**Picking out one of the crystals that contain nickel by its transverse speed of sound**

The task here is to pick out, from 10 crystals that contain nickel, one with a transverse speed of sound of 3.7 km/s to within 0.1 km/s. The transverse speed of sound is calculated one crystal after another, using EAM in LAMMPS 22 Jul 2025. We already have the mean nearest-neighbour distance for all candidates from earlier calculations:

\begin{tabular}{lr}
\hline
candidate & mean nearest-neighbour distance (Å) \\
\hline
NiCu9Pt2 (Cmmm) & 2.5229 \\
Fe2Ni3 (Immm) & 2.4955 \\
Fe2Ni4PdPt (Amm2) & 2.5114 \\
CoNi2Cu (P2/m) & 2.5046 \\
AlNiCu2Ag (Pm) & 2.5960 \\
Fe2CoNi (P3m1) & 2.5165 \\
Fe2Ni5 (C2/m) & 2.4347 \\
FeCoNiPd (P2/m) & 2.5825 \\
FeNi2Mo2 (C2/m) & 2.5309 \\
Fe2Co3Ni3 (P-4m2) & 2.5087 \\
\hline
\end{tabular}

Past results on crystals that contain nickel point one way. A larger mean nearest-neighbour distance usually comes with a lower transverse speed of sound, and that helps decide what to try. I started with AlNiCu2Ag, which gives a transverse speed of sound of 2.0 km/s. That's too low, so next is a crystal with a smaller mean nearest-neighbour distance: Fe2Ni5, at 2.4347 Å. It gives 3.7 km/s. This result fits, so this crystal is the answer and the search ends.